At which pressure does In4As2PN (P-42m) reach a lattice parameter c of 5.764 Å, within 0.002 Å? PET-MAD-S 1.6 calculations in UPET answer this. The search is restricted to the settings 0, 0.5, 1 and 2 GPa.

The first run, at 0 GPa, gives 5.790 Å.

Because pressure usually shortens the lattice parameters, a value that is too high calls for 1 GPa. Result: 5.764 Å.

The target of 5.764 Å is met within the tolerance, and the search stops here.